We want to know the strain along [001] under uniaxial stress for which the minimum direct gap of TiO2 (I4_1/amd) comes to 2.405 eV within 0.005 eV. Calculations with LDA, carried out in GPAW, will tell us. The structures entering these calculations come from an earlier relaxation with PBEsol. The set of possible settings is fixed: runs can be made at -2.4, -1.2, 0, +1.2 and +2.4 %, but not at any other value.

A first run at +1.2 % gives a value of 2.415 eV. This is too high, and from a single run we cannot tell which way to go, so we make a second run at -1.2 %. It gives 2.369 eV. One of the runs at -1.2 % and +1.2 % is above the target and the other below, so we choose 0 % between them. The result is 2.391 eV. No available setting meets the target of 2.405 eV. It lies between the results for the neighbouring settings 0 % and +1.2 %, yet both miss it by more than the tolerance allows. Of these, +1.2 % comes closest with 2.415 eV, while linear interpolation between them places the target at roughly +0.7 %.